# Pressure as a route to a target lattice parameter c in KNaH4N2 (Pm)

At which pressure does the lattice parameter c of KNaH4N2 (Pm) reach 5.657 Å, within 0.010 Å? Calculations with r2SCAN in VASP answer this. Runs could be performed at 0, 1.5, 3 and 4.5 GPa and at no other settings.

Starting at 0 GPa, the value obtained is 5.887 Å. Here the value was too high, and pressure usually shortens the lattice parameters. The next setting chosen on that basis was 1.5 GPa, giving 5.765 Å. By a linear estimate from the last two runs, the target lies at about 2.8 GPa. At 3 GPa, the nearest setting available, the value is 5.715 Å. On a straight line through the two latest results, the target falls at about 4.7 GPa, and the run at 4.5 GPa, the nearest available setting, gives 5.656 Å. Since this is within the tolerance of the target value, the search was complete after four runs.